**Crystals of space group Imm2: search by minimum direct gap**

The goal is a minimum direct gap of 1.57 eV, within 0.05 eV, among 12 crystals of space group Imm2. We calculate candidates one by one with revPBE in GPAW. We take the structures from an earlier relaxation with PBEsol.

We start from the mean atomic mass, already known for all candidates:

| candidate | mean atomic mass (u) |
|---|---|
| Si3GeSn2 | 65.72 |
| MgZn2O3 | 33.84 |
| Ga2InP3 | 57.86 |
| YScInN3 | 48.45 |
| YScGaN3 | 40.93 |
| Si4GeSn | 50.61 |
| AlGa2As3 | 65.20 |
| AlGa2SbP2 | 58.36 |
| Ga3As2P | 65.00 |
| TaNbN2 | 75.47 |
| GaIn2AsP2 | 72.71 |
| Al3As2P | 43.63 |

Among crystals of space group Imm2, a higher mean atomic mass mostly goes with a smaller minimum direct gap, according to earlier results. This guides which candidate we try.

The first candidate is Ga3As2P, and its minimum direct gap comes out as 1.06 eV. This is too low, so we move to a crystal with a lower mean atomic mass: Si4GeSn, with 50.61 u. It gives 0.34 eV. For Si4GeSn, the value goes the wrong way, which shows that the mean atomic mass is not all that counts. Since the value is too low, we try YScGaN3, which has a lower mean atomic mass (40.93 u). It gives 1.69 eV. A straight line through the last two results puts the target at a mean atomic mass of about 41.79 u. Of the crystals left, Al3As2P comes nearest, with 43.63 u. It gives 1.63 eV. Fitting a straight line to the last two results gives about 46.33 u for the mean atomic mass. The closest candidate left is YScInN3 (48.45 u), which yields 1.59 eV. The search therefore ends with this crystal as the one we are looking for.